Among 11 crystals that contain molybdenum, we look for one whose mean nearest-neighbour distance is 1.918 Å, to within 0.030 Å. Each candidate is calculated in turn with PBE, using SIESTA 5.4.2. Before any calculation, we have the mean atomic mass of each candidate, as listed below.

```
candidate  structure  mean atomic mass (u)
MoSi3C4         P3m1                 28.53
NiMo       CsCl type                 77.32
TaWMoAs3        P3m1                114.25
W2MoO9         P-3m1                 50.64
Ti3Mo4          C2/m                 75.34
WMoO6           P4cc                 46.97
TaWMoP3         Amm2                 92.28
TaNbMoSi6         P2                 59.81
CrW2MoN4       P-6m2                 71.46
HfMo5N6        P-6m2                 61.86
Mo2Si3Ge        Aem2                 58.13
```

Among crystals that contain molybdenum, a higher mean atomic mass has mostly gone together with a larger mean nearest-neighbour distance in earlier results, and the search makes use of this.

The search starts with TaNbMoSi6. Its mean nearest-neighbour distance is 2.568 Å. The result lies above the target. We therefore turn to a crystal with a lower mean atomic mass, namely MoSi3C4 (28.53 u), and obtain 1.922 Å. Its result lies within the tolerance of the target, so this is the crystal sought, found after two runs.